The task: among 12 crystals of four elements, find one with a shear modulus of 40 GPa, within 1 GPa. Each candidate takes an r2SCAN calculation in GPAW, run one after another. From earlier calculations we already know the formation energy for each candidate:

| candidate | structure | formation energy (eV/atom) |
|---|---|---|
| Ga2CdSnAs4 | I-42m | -0.31 |
| ZnGeSbP | I2_12_12_1 | -0.11 |
| Al2AgAsSe2 | I-4m2 | -0.68 |
| Mg3HgSe2S2 | P3m1 | -1.22 |
| Cd4TeSeS2 | Pm | -0.72 |
| Mg2AlAgSe4 | I-42m | -1.11 |
| NaMg2AlSe4 | I-42m | -1.33 |
| LiGa3As2Se2 | P-4m2 | -0.74 |
| Zn2AlAgS4 | I-42m | -0.96 |
| Sn3TeSeS | P3m1 | -0.35 |
| Pb3TeSeS | P3m1 | -0.60 |
| ZnAlSbSe | R3m | -0.53 |

In earlier results for crystals of four elements, the shear modulus mostly rises with the formation energy, so a higher formation energy points to a higher shear modulus. This guides our choice.

Candidate one is Sn3TeSeS, and its shear modulus is 19 GPa. The result is below the target, so we move to a higher formation energy. The crystal ZnGeSbP, at -0.11 eV/atom, gives 40 GPa. That matches 40 GPa closely enough, and we have found our crystal.